Which of the crystals of space group R-3m that contain sulfur has the wanted band gap?

Using GLLB-SC in GPAW, we calculate the band gap of 13 crystals of space group R-3m that contain sulfur one at a time until one reaches 1.08 eV, within 0.10 eV. Before these calculations, we relax the crystal structures with r2SCAN.

The table lists the mean atomic mass of each candidate, which we already know.

```
candidate   mean atomic mass (u)
Sr2SeS                      71.6
MgCdS2                      50.2
InTlS2                      95.8
Pb4Se3S                    137.2
Mg2SeS                      39.9
TlBiS2                     119.4
Ba2SeS                      96.4
TiSn3S8                     55.0
RbYS2                       59.6
Pb2SeS                     131.4
CdPb3Te2S2                 131.7
AlAgS2                      49.7
KInS2                       54.5
```

For crystals of space group R-3m that contain sulfur, earlier results link a higher mean atomic mass to a smaller band gap in most cases. We let this steer the search.

We begin the search with TiSn3S8 and obtain 1.48 eV.

The value is too high. Next comes RbYS2, whose mean atomic mass of 59.6 u is higher, and it gives 4.57 eV.

RbYS2 goes the wrong way. The rule of thumb fails here, and other factors besides the mean atomic mass matter. We need a lower value, so we choose Pb4Se3S, with a higher mean atomic mass of 137.2 u. Its result is 1.02 eV.

So this is the crystal we want. The search takes three runs in total.